**Searching films with (110) faces for a target band gap**

The aim is to find, among 10 films with (110) faces, one with a band gap of 2.5 eV, within a tolerance of 0.2 eV. The calculations use HSE06 in the unnamed plane-wave code and are done one candidate at a time.

For each candidate, the mean nearest-neighbour distance from earlier calculations is as follows.

| candidate | crystal structure | film | mean nearest-neighbour distance (Å) |
|---|---|---|---|
| ZrO2(110) | P2_1/c | 10.9 Å | 2.036 |
| TiO2(110) | Pbcn | 3.5 Å | 1.776 |
| NbBiO4(110) | Cmc2_1 | 3.8 Å | 1.945 |
| HfO2(110) | P2_1/c | 10.8 Å | 2.032 |
| ZnMoO4(110) | P2/c | 10.8 Å | 1.809 |
| CdSn4Se5(110) | I4/m | 13.2 Å | 2.723 |
| MgHgTe2(110) | I-42d | 13.7 Å | 2.773 |
| GaAlSb2(110) | I-42d | 13.0 Å | 2.651 |
| Cu2SiS3(110) | Cmc2_1 | 10.9 Å | 2.152 |
| GeSn4Te5(110) | I4 | 13.9 Å | 2.912 |

Among films with (110) faces, a larger mean nearest-neighbour distance has mostly gone with a smaller band gap in earlier results. We use this to pick the next candidate. We start with NbBiO4(110). Its band gap is 4.4 eV. Since the result exceeds the target, the next choice is GaAlSb2(110), whose mean nearest-neighbour distance of 2.651 Å is larger. It yields 1.2 eV. Since the value falls short of the target, Cu2SiS3(110) was taken next because of its smaller mean nearest-neighbour distance of 2.152 Å. The result is 2.5 eV. That matches the target of 2.5 eV, so this crystal is the one sought.